**Screening of crystals with the spinel structure for a given longitudinal speed of sound**

The aim was to find which of 14 crystals with the spinel structure has a longitudinal speed of sound of 3.69 km/s, within 0.10 km/s. Candidates were calculated one after another using PBE in VASP.

Previous calculations give the mean nearest-neighbour distance of all candidates. They are summarised in the table that follows.

```
candidate,mean nearest-neighbour distance (Å)
Cd2SnO4,2.103
La2CdS4,2.714
HgAl2Se4,2.607
Lu2CdS4,2.606
Li2CdCl4,2.533
Sc2CdO4,2.149
Lu2HgS4,2.622
Ga2CdO4,2.061
ZnAl2Se4,2.515
Mg2PbO4,2.105
Al2CdSe4,2.603
Al2CuO4,1.936
CdAl2O4,1.986
Al2CdTe4,2.832
```

For crystals with the spinel structure, earlier results indicate that the longitudinal speed of sound is mostly lower where the mean nearest-neighbour distance is larger. The choice of candidates follows this trend. Li2CdCl4 was calculated first and gave a longitudinal speed of sound of 3.90 km/s. To lower the result, the next candidate needed a larger mean nearest-neighbour distance. Al2CdSe4, with 2.603 Å, gave 4.49 km/s. For Al2CdSe4, the result went in the wrong direction. The mean nearest-neighbour distance alone therefore does not settle the outcome. Since the value was above the target, we chose a crystal with a larger mean nearest-neighbour distance. The choice was La2CdS4, at 2.714 Å, which gave 4.29 km/s. With the result above the target, we turned to Al2CdTe4, whose mean nearest-neighbour distance of 2.832 Å is larger. It yielded 3.65 km/s. It is therefore the crystal that was looked for. The search required four runs.